Of 13 crystals of three elements, one is sought whose band gap is 2.744 eV, within 0.200 eV. Runs use PBE in GPAW 26.7.0, one candidate after another. The structures had been relaxed beforehand with PBEsol.

The candidates, with their known mean atomic mass:

| candidate | structure | mean atomic mass (u) |
|---|---|---|
| Al3NiCu3 | Cm | 47 |
| Li4ZrO4 | Cmcm | 20 |
| Ga3InSb4 | P3m1 | 101 |
| HfSiC2 | P6_3mc | 58 |
| NbAl2Ir | I-4m2 | 85 |
| SiGe4C3 | P3m1 | 44 |
| Be3B2O6 | P4_2/mnm | 13 |
| YScO3 | P6_3/mmc | 36 |
| MoTeO4 | Cmmm | 48 |
| InPt2Bi | Pmn2_1 | 178 |
| Al2GaSb3 | Cc | 81 |
| LiAlTe2 | I-42d | 72 |
| TaRhO4 | I4_1md | 58 |

In earlier results for crystals of three elements, the band gap was mostly smaller where the mean atomic mass was higher. This rule, limited to crystals of three elements, informs the selection.

For Be3B2O6, the first candidate, the band gap is 7.596 eV. Above the target, so the search moves to a higher mean atomic mass. Ga3InSb4, with 101 u, gives 0.000 eV. Joining the last two points with a straight line gives a mean atomic mass near 69 u. LiAlTe2, with 72 u, is nearest among the rest and gives 2.608 eV. This is the crystal in question, and the search ends.